The task is to find the strain along [11-20] under uniaxial stress at which Ge2As2Te5 (P-3m1) has a volume per atom of 27.19 Å³, to within 0.01 Å³. The calculations use r2SCAN+rVV10 in the unnamed plane-wave code. Only the following settings are available for runs: -2.25, -1.5, -0.75 and 0 %.

The run at 0 % comes first and gives 27.45 Å³. Here stretching a crystal usually gives it more volume. With the value so far too high, that places the next run at -1.5 %, and the result there is 27.27 Å³. If the value changes linearly, the target lies at about -2.17 %. So we take -2.25 %, the nearest setting, and find 27.19 Å³. That is within the tolerance, and the search is complete.